### Minimum direct gap among crystals of space group I-4

The search looks among 11 crystals of space group I-4 for one with a minimum direct gap of 4.7 eV ± 0.2 eV. Candidates are calculated one by one with PBEsol in GPAW 26.7.0. All calculations used structures relaxed beforehand with PBE. The mean atomic mass of each candidate, known beforehand, is listed here.

\begin{tabular}{lr}
\hline
candidate & mean atomic mass (u) \\
\hline
ZrHfGe2O8 & 45.2 \\
AlGa4As5 & 68.0 \\
BaSrHfSnO6 & 61.8 \\
MgCu2SnS4 & 49.8 \\
MgZnCd2Se4 & 78.8 \\
ZrHfSi2O8 & 37.8 \\
Cu2HgSiS4 & 60.5 \\
Ga2CdSe4 & 81.1 \\
SiGeO4 & 27.5 \\
GaCu2BS4 & 42.0 \\
ZrHfSn2O8 & 52.9 \\
\hline
\end{tabular}

Earlier results for crystals of space group I-4 show that those with a higher mean atomic mass mostly have a smaller minimum direct gap. This guides the choice of candidates. Candidate 1, MgCu2SnS4, yields 0.2 eV. The result falls short of the target. Moving to a lower mean atomic mass, we take SiGeO4 (27.5 u), which gives 4.7 eV. With this result the crystal in question is found, after two runs.